# Screening crystals of space group P-43m for a target shear modulus

Using PBEsol+D3(BJ) in VASP, we calculate the shear modulus of 8 crystals of space group P-43m one by one until we find a shear modulus of 41 GPa within 1 GPa.

Previous calculations have already given the mean nearest-neighbour distance of all candidates, summarised below.

```
candidate  mean nearest-neighbour distance (Å)
Ga4SbAs3                                  2.46
Al4As3P                                   2.39
ZnCd3S4                                   2.38
ZnCd3Te4                                  2.67
ZnCd3Se4                                  2.50
Al4AsP3                                   2.37
In4SbAs3                                  2.64
Al4SbAs3                                  2.48
```

Previous results for crystals of space group P-43m indicate that the shear modulus is mostly lower when the mean nearest-neighbour distance is larger. That helps us choose among the candidates.

Our first candidate, Al4SbAs3, gives 36 GPa.

With the value too low, the next choice is Ga4SbAs3, which has a smaller mean nearest-neighbour distance of 2.46 Å and gives 40 GPa.

The search ends here, since this is the crystal we wanted.